For GaIn3S4 (Cm), an in-plane stress of 0.9 GPa is wanted, with a tolerance of 0.2 GPa. The biaxial strain in the (100) plane is changed from run to run, and the in-plane stress is calculated each time with PET-OMat-S+D3(BJ) in UPET 0.3.1. It should be kept in mind that runs are possible at -2, -1, +1 and +2 % and at no other settings.

First, the calculation is run at -2 %, giving -2.1 GPa. A value that is too low has been obtained. As more stretching needs more tensile stress, the next run is made at -1 %. This run yields -1.0 GPa. The next setting is found with a straight line through the last two runs, which meets the target at about +0.7 %. At +1 %, the nearest setting available, a value of 1.0 GPa is obtained. At +1 %, 1.0 GPa is obtained, which is close enough to 0.9 GPa. In total, three runs were needed.